Calculations with PBE in VASP are used to find the pressure at which the minimum direct gap of HfTiO4 (P-4m2) matches 2.42 eV, with a tolerance of 0.01 eV. Runs were possible at 0, 5, 10 and 20 GPa only, and the discussion below is confined to these settings.

The first calculation, at 0 GPa, gives 2.39 eV. With the initial run placed at the end of the range and its result lying below the target, every remaining candidate setting lies on a single side. Of these, 10 GPa is taken next, and it gives 2.44 eV. Drawing a straight line through the two most recent results, the target would be met at approximately 6.0 GPa. The calculation is therefore made at 5 GPa, the nearest available setting, and gives 2.42 eV. The result agrees with the target of 2.42 eV to within the tolerance, so no further runs are required.